### Tuning the mean nearest-neighbour distance of CoN (zinc blende) by strain along [111] under uniaxial stress

Task: find the strain along [111] under uniaxial stress at which CoN (zinc blende) has a mean nearest-neighbour distance of 1.820 Å (tolerance 0.002 Å). Method: PBE, in VASP 6.6.1. The admissible settings are -3.6, -2.4, -1.2 and 0 %, and no others.

The first run is at 0 % and gives 1.839 Å. The value so far is too high. Since stretching a crystal usually moves its atoms apart, the next setting is −2.4 %, on the side this indicates. It gives 1.819 Å. This is close enough to the target, and the search ends here after two runs. Interpolating between the runs gives about −2.28 % for exactly 1.820 Å.